A search among crystals that contain tin for a given formation energy

Which of 9 crystals that contain tin has a formation energy of -1.5199 eV/atom, within 0.0700 eV/atom? The formation energy is calculated with PBE in Quantum ESPRESSO 7.5, one candidate at a time.

Earlier calculations give the following values of volume per atom for the candidates.

```
candidate	volume per atom (Å³)
Zr2Al3Sn3 (P-4m2)	20.8
MgSnO2 (P3m1)	16.1
HfGe2SnO6 (P4/mmm)	13.6
Zr2SnPbH6 (Amm2)	12.5
TiSi2Ge4Sn (P-42m)	24.5
ZnSnO3 (R32)	11.9
Ge2SnS3 (I4/mmm)	21.9
SnPb (rock salt)	31.8
HfSnO4 (R-3m)	11.2
```

The choice of candidates follows a trend seen in earlier results for crystals that contain tin, where a larger volume per atom mostly goes with a higher formation energy. For Ge2SnS3, the first candidate, the formation energy comes out as -0.2601 eV/atom. The result is too high. The next candidate, Zr2SnPbH6, has a smaller volume per atom (12.5 Å³) and gives -0.1456 eV/atom. Against the rule of thumb, Zr2SnPbH6 moved the result away from the target. The volume per atom is therefore not the only factor, and the search goes on. Since the value exceeds the target, a crystal with a smaller volume per atom is chosen next. This is HfSnO4, at 11.2 Å³, which gives -2.4030 eV/atom. Drawing a straight line through the two latest results gives a volume per atom of roughly 11.7 Å³. Among the candidates left, ZnSnO3 (11.9 Å³) is closest and gives -1.4736 eV/atom. This matches the target within the tolerance, so this crystal is the one sought.